# A search among films with (11-20) faces for a prescribed ionisation energy

Which of 8 films with (11-20) faces has an ionisation energy of 5.9 eV (tolerance 0.1 eV)? Candidates are evaluated sequentially with PBEsol in Quantum ESPRESSO 7.5. The band gap of the candidates, known from previous calculations, is listed below.

```
candidate	crystal structure	film	band gap (eV)
ZnHgSeS(11-20)	P3m1	10.1 Å	1.0
CdTe(11-20)	wurtzite	11.5 Å	1.5
In2PN(11-20)	R3m	3.8 Å	1.5
MgScGaO4(11-20)	R3m	8.2 Å	3.1
Pb5Se2S3(11-20)	R-3m	8.5 Å	1.2
Al4AsP3(11-20)	R3m	3.9 Å	2.1
AlGa3As3P(11-20)	R3m	6.0 Å	0.2
Li2Ag2BrCl3(11-20)	R3m	3.8 Å	3.0
```

Candidates are ordered using a trend found earlier for films with (11-20) faces, in which a larger band gap mostly goes with a higher ionisation energy.

1. The first calculation, for Li2Ag2BrCl3(11-20), yields 6.4 eV.
2. This is above the target, so the next candidate has a smaller band gap: Al4AsP3(11-20), with a band gap of 2.1 eV. It gives 5.9 eV.

This is the crystal that was sought, and the search ends.